For AlGaB2N4 (P-6m2), the pressure is sought at which the band gap comes to 1.991 eV, within 0.006 eV. Each run is a calculation with PBE+D3(BJ) in VASP. The set of settings at which calculations were possible is limited to 0, 1, 2 and 4 GPa.

At 4 GPa, the initial run yields 2.072 eV. A value that is too high at an extreme setting leaves only one direction open. Accordingly, 2 GPa was examined next, and it gave 2.022 eV. A linear estimate from the last two runs places the target near 0.8 GPa. The closest setting that can be used is 1 GPa, and there the value is 1.993 eV. Since this agrees with the target of 1.991 eV to within the tolerance, the search concludes after three runs.